## Energy above the bulk of sheets that contain tellurium and selection of a candidate

The aim is to identify which of 14 sheets that contain tellurium has an energy above the bulk of 0.344 J/m², within 0.010 J/m². The energy above the bulk is calculated for one candidate at a time with rev-vdW-DF2 in VASP.

The layer spacing of each candidate is known from earlier calculations and is listed below.

| candidate | form | layer spacing (Å) |
|---|---|---|
| MoTeS | 2 layers | 6.6517 |
| Bi2Te2Se | 2 layers | 10.0372 |
| HfPtTe2S2 | 2 layers | 6.2649 |
| CrSiTe3 | 2 layers | 6.8446 |
| ZnBi2Te4 | 2 layers | 13.5158 |
| Ge2Sb4Te5Se3 | 2 layers | 13.6447 |
| BiSbTe3 | 2 layers | 10.2448 |
| Ge2Bi3SbTe8 | 2 layers | 13.8341 |
| ScGeSbTe4 | 2 layers | 13.7621 |
| PtTeSe | 4 layers | 5.0944 |
| TiCrTe4 | 2 layers | 6.6557 |
| HfPtTeSe3 | 2 layers | 6.1726 |
| MnNiTe2 | 2 layers | 6.8687 |
| CrTe2 | 4 layers | 6.1039 |

Earlier results for sheets that contain tellurium show that those with a larger layer spacing mostly have a lower energy above the bulk. This is used to guide the choice of candidates.

MnNiTe2 was calculated first and yielded 0.453 J/m².

To bring the value down, the search moved to a larger layer spacing: Bi2Te2Se, with 10.0372 Å, gave 0.382 J/m².

Since the value was above the target, ZnBi2Te4 was tried next, with a larger layer spacing of 13.5158 Å. The result was 0.355 J/m².

As the last result is too high, Ge2Bi3SbTe8, with a larger layer spacing (13.8341 Å), was calculated next and gave 0.320 J/m².

To bring the value up, the next pick had a smaller layer spacing. It was Ge2Sb4Te5Se3, whose layer spacing was 13.6447 Å, and the result was 0.483 J/m².

Since the value was above the target, ScGeSbTe4 was tried next, with a larger layer spacing of 13.7621 Å. The result was 0.339 J/m².

With this result inside the tolerance, the search among the crystals was concluded after six runs.